We look for a crystal among 13 chlorine-doped crystals whose change in volume per atom is 2.81 %, to within 0.20 %. Each candidate is calculated separately with HSE06, using the unnamed code. The following table gives, for each candidate, the distance to the site's neighbours as found in earlier calculations.

```
candidate   crystal structure                      defect  mean distance to neighbours (Å)
PdTe                NiAs type  Cl-doped, cell of 32 atoms                           2.8839
Ga4SnSb2Te              I-42m  Cl-doped, cell of 32 atoms                           2.8198
Cu2GeS3                  Imm2  Cl-doped, cell of 30 atoms                           2.6595
Ba2LaRuO6                 P-1  Cl-doped, cell of 40 atoms                           2.4129
ZnCd5Se2S4                 Cm  Cl-doped, cell of 24 atoms                           2.7680
ZnAg2GeSe4                I-4  Cl-doped, cell of 32 atoms                           2.7215
Zr2S                CdI2 type  Cl-doped, cell of 27 atoms                           2.6328
TiS                 NiAs type  Cl-doped, cell of 36 atoms                           2.5400
Ba3TiTa2O9              P-3m1  Cl-doped, cell of 45 atoms                           2.4027
Cu2ZnSnSe4                I-4  Cl-doped, cell of 40 atoms                           2.6431
MgSiN2                 Pna2_1  Cl-doped, cell of 32 atoms                           2.2832
Sn3PbTe4                 Cmmm  Cl-doped, cell of 32 atoms                           3.2290
Sr2RuO4                I4/mmm  Cl-doped, cell of 35 atoms                           2.4287
```

The choice is guided by earlier results for chlorine-doped crystals. In those, crystals with a larger distance to the site's neighbours mostly show a smaller change in volume per atom.

The first candidate is Cl-doped Sn3PbTe4. Its change in volume per atom comes out as −0.24 %. We are below the target and go to a smaller distance to the site's neighbours: the calculation for Cl-doped Ga4SnSb2Te, with a distance to the site's neighbours of 2.8198 Å, yields 0.62 %. The result is below the target. We therefore choose a candidate with a smaller distance to the site's neighbours, namely Cl-doped TiS (2.5400 Å), and obtain 0.28 %. Cl-doped TiS does not follow the rule of thumb: its result lies further from the target. This shows that the distance to the site's neighbours is not all that matters. The search continues. We are below the target and go to a smaller distance to the site's neighbours: the calculation for Cl-doped MgSiN2, with a distance to the site's neighbours of 2.2832 Å, yields 5.67 %. Linear estimate from the last two points: a distance to the site's neighbours of about 2.4195 Å. The closest remaining candidate is Cl-doped Ba2LaRuO6, at 2.4129 Å, and it yields 1.92 %. A straight line through the two latest points gives a distance to the site's neighbours of about 2.3821 Å. The nearest candidate left is Cl-doped Ba3TiTa2O9 (2.4027 Å), which gives 2.79 %. That meets the target of 2.81 %, so the search stops with this crystal.